### Crystals that contain niobium: search for a prescribed density

Among 11 crystals that contain niobium, which one has a density of 8.4 g/cm³, to within 0.3 g/cm³? Candidates are calculated one after the other with MACE-MPA-0 in MACE. Each candidate is listed below together with its mean atomic mass, which is already known.

```
candidate   structure  mean atomic mass (u)
HfNb4VN6         P3m1                    57
Sr2NbAlO6        I4/m                    39
SrLiNb2O6        Cmmm                    38
Ba2TiNbS6       P-3m1                    61
TaNb           P4/nmm                   137
TaNb5N10           Cm                    49
Ta3Nb3Sn2         R32                   132
NbGaO4          P-4m2                    38
TaNb2AsO10         Pm                    43
Nb2SnPb3O9     P4/mmm                    71
Ta2NbAlCN3       Pmm2                    67
```

In earlier results for crystals that contain niobium, those with a higher mean atomic mass have mostly shown a higher density. The search makes use of this relation when selecting candidates. The search begins with TaNb5N10. Its density is calculated to be 6.2 g/cm³. Since the result falls short of the target, the next candidate should have a higher mean atomic mass. Nb2SnPb3O9, at 71 u, is selected and yields 8.5 g/cm³. With this result the search is complete after two runs. The crystal matches 8.4 g/cm³ within the tolerance.